Selecting from crystals that contain hafnium by density

Which of 11 crystals that contain hafnium has a density of 9.5 g/cm³, within 0.3 g/cm³? The density is calculated for one candidate at a time with PBE in the unnamed code.

For each candidate, the table gives the known mean atomic mass.

```
candidate  structure  mean atomic mass (u)
HfN             R-3m                 96.25
Hf2SnO6        P-3m1                 63.52
Hf7N             R-3                157.93
HfW3Si          Cmmm                151.62
Hf3C2         P6/mmm                111.90
CaHfS2        P4/mmm                 70.67
Hf4C          P6/mmm                145.19
HfB3N            R32                 44.99
HfO2            Pnma                 70.16
Hf3C        P6_3/mmc                136.87
HfSi2       fluorite                 78.22
```

For crystals that contain hafnium, earlier results point to a trend: a higher mean atomic mass mostly comes with a higher density. The choice of candidates follows it.

1. For Hf3C, the first candidate, the result is 13.3 g/cm³.
2. Too high. Moving to a lower mean atomic mass, the next choice is HfN (96.25 u), which yields 13.9 g/cm³.
3. With HfN, the result moved away from the target, so factors other than the mean atomic mass play a part. The search goes on. With the value above the target, Hf2SnO6 is tried next for its lower mean atomic mass of 63.52 u. The result is 9.5 g/cm³.

The target of 9.5 g/cm³ is met within the tolerance by this crystal, and no further candidates are needed.